## The strain along [001] under uniaxial stress at which ZrTi3Si4Ge4 (C2) reaches the wanted transverse strain

To find the strain along [001] under uniaxial stress that gives ZrTi3Si4Ge4 (C2) a transverse strain of 0.18 % (within 0.03 %), I ran UPET 0.3.1 with PET-MAD-S 1.6 at several settings. Keep in mind that the settings are limited to -1, -0.5, +0.5 and +1 %.

I began with a run at −1 %. It came out at 0.31 %. The value is too high. From physics, a crystal that is stretched in one direction usually shrinks across it. So the next run uses −0.5 %. The result is 0.16 %. This lies within the tolerance of the target. The search took two runs. Between the runs, an interpolation puts exactly 0.18 % near −0.567 %.